# Search over biaxial strain in the (0001) plane for a target mean nearest-neighbour distance of Si4GeSn2C5 (P3m1)

To find out which biaxial strain in the (0001) plane brought the mean nearest-neighbour distance of Si4GeSn2C5 (P3m1) to 1.989 Å (within 0.001 Å), I did a series of calculations in VASP with rev-vdW-DF2. The set of settings open to calculation was -1, 0, +1 and +2 %, and nothing else.

I started at +2 %, which gave 2.005 Å. With the result too high, I used the fact that stretching a crystal usually moves its atoms apart to pick the side of the next step. +1 % gave 2.000 Å. A straight line through the last two runs reached the target at about −1.2 %. The nearest available setting was −1 %, which gave 1.989 Å. The result was within the tolerance, which ended the search after three runs.